**Screening films with (100) faces for a target electron affinity**

Out of 13 films with (100) faces, we want the one with an electron affinity of 3.83 eV, within 0.10 eV. Calculations use vdW-DF-cx in SIESTA 5.4.2 and treat one candidate at a time. Keep in mind that the geometries come from a PBE relaxation carried out beforehand.

The band gap of every candidate is already known from previous calculations. The values are collected here:

```
candidate	crystal structure	film	band gap (eV)
GeSnO4(100)	Cmmm	13.1 Å	0.6
BaClF(100)	P4/nmm	6.6 Å	5.4
ZrTiO4(100)	P-42_1m	4.8 Å	3.5
KMgSb(100)	P4/nmm	9.7 Å	1.1
Al4InSb5(100)	Imm2	4.5 Å	1.5
In3AsP2(100)	I-4m2	4.3 Å	1.7
HfO2(100)	P4_2/nmc	14.4 Å	3.9
In3SbAsP(100)	Imm2	6.6 Å	0.3
Pb5Te4Se(100)	C2/m	6.6 Å	0.6
Mg4ZnS5(100)	C2/m	5.3 Å	1.6
SiGe(100)	Pmma	5.9 Å, H-capped	1.7
AlGa2SbAs2(100)	I-4m2	8.4 Å	0.9
In4SeS5(100)	C2	14.6 Å	0.5
```

In earlier work on films with (100) faces, crystals with a larger band gap mostly had a smaller electron affinity. We rely on this trend, within films with (100) faces, to pick the next candidate. We start with HfO2(100) and obtain 1.98 eV. With the value too low, the next choice is SiGe(100), which has a smaller band gap of 1.7 eV and gives 3.13 eV. From the last two results, a linear estimate gives a band gap of about 0.4 eV. Among the crystals not yet calculated, In4SeS5(100) is closest with 0.5 eV. Its result is 5.41 eV. The value exceeds the target. Next is Mg4ZnS5(100), with a larger band gap, namely 1.6 eV. The calculation gives 3.36 eV. As the value falls short of the target, the next candidate is chosen with a smaller band gap. This is AlGa2SbAs2(100) (0.9 eV), which yields 3.86 eV. So this is the crystal we were looking for.